Among 11 crystals of space group P4/mmm, the search looks for a density of 8.94 g/cm³, allowing 0.30 g/cm³. Each candidate is calculated separately with EAM in LAMMPS 22 Jul 2025. Candidates, with their mean atomic mass as already known:

```
candidate  mean atomic mass (u)
CuAu3                    163.61
Au6PdPt                  185.41
Fe2Ni9Pt                  69.58
Fe6AuPt                   90.89
TiTaW2                   149.12
FeCoPd2                   81.90
NiPt                     126.89
Fe7Co4Ni3                 57.34
PdPt                     150.75
TiTaCo2                   86.67
CoCu5                     62.78
```

The search is guided by earlier results for crystals of space group P4/mmm, in which a higher mean atomic mass mostly came with a higher density. Run 1: NiPt, with a density of 16.71 g/cm³. Above target, so the next candidate is Fe7Co4Ni3, with a lower mean atomic mass of 57.34 u. It gives 8.32 g/cm³. Linear estimate from the last two results: a mean atomic mass of about 62.48 u. The closest remaining candidate is CoCu5, at 62.78 u. Result: 8.90 g/cm³. The search ends with this crystal.